Among 8 crystals of space group P-6m2 that contain oxygen, we search for one whose band gap is 0.520 eV within 0.100 eV. The candidates are calculated one by one with WC, using Quantum ESPRESSO. Structural relaxation was done beforehand with r2SCAN.

Each candidate's mean atomic mass is already available and is shown in the table.

\begin{tabular}{lr}
\hline
candidate & mean atomic mass (u) \\
\hline
In2CdGeO6 & 51.07 \\
HfIn2CdO6 & 61.65 \\
Al2CuAgO4 & 36.17 \\
Sc2AlBiO6 & 42.19 \\
BaSrPt2O6 & 71.11 \\
YSc2AlO6 & 30.18 \\
Al2AgAuO4 & 52.85 \\
Sc2AlGaO6 & 28.26 \\
\hline
\end{tabular}

In crystals of space group P-6m2 that contain oxygen, as earlier results show, the band gap mostly decreases as the mean atomic mass becomes higher. This served as our guide in the search.

First we calculate Al2CuAgO4 and obtain 1.054 eV.

The result is above the target. We therefore pick Sc2AlBiO6, whose mean atomic mass is higher at 42.19 u, and obtain 1.881 eV.

Here the result for Sc2AlBiO6 went against the trend in mean atomic mass, moving away from the target. We take this into account and continue. To bring the value down, we take HfIn2CdO6, which has a higher mean atomic mass (61.65 u). This gives 0.000 eV.

The next candidate is chosen with a straight line through the last two results, which meets the target at a mean atomic mass of about 56.27 u. This is closest to Al2AgAuO4 (52.85 u), which gives 0.458 eV.

This is the crystal we were looking for, so the search ends here.